Which of 9 crystals that contain oxygen has a shear modulus of 43 GPa, within 3 GPa? The shear modulus is calculated with PBEsol in VASP, one candidate at a time. Earlier calculations give the volume per atom of each candidate, listed below.

```
candidate,structure,volume per atom (Å³)
Zn3CuO4,Pm-3m,9.603
Y2SiGeO7,Cm,13.470
Si3CO8,C2,11.751
AgIO4,I4_1/a,13.546
Al3BiO6,R3,10.002
GeSnO4,I4_1md,10.839
ZnSO4,I-4,15.157
K2TaBiO6,Amm2,13.710
Li2MoGeO6,R-3,9.495
```

Previous calculations on crystals that contain oxygen show a tendency for the shear modulus to be lower when the volume per atom is larger, and this informs the selection.

The calculation for Al3BiO6, the first candidate, gives a shear modulus of 97 GPa. Since the result is too high, K2TaBiO6 is chosen next for its larger volume per atom of 13.710 Å³. The result is 79 GPa. The value lies above the target. The next candidate has a larger volume per atom: ZnSO4, at 15.157 Å³, which gives 11 GPa. The search ends here without a match. On the results so far and the rule guiding the search, the sought crystal should have a volume per atom between 13.710 Å³ and 15.157 Å³, but none of the untried candidates falls in that range. The nearest result was that of ZnSO4, at 11 GPa.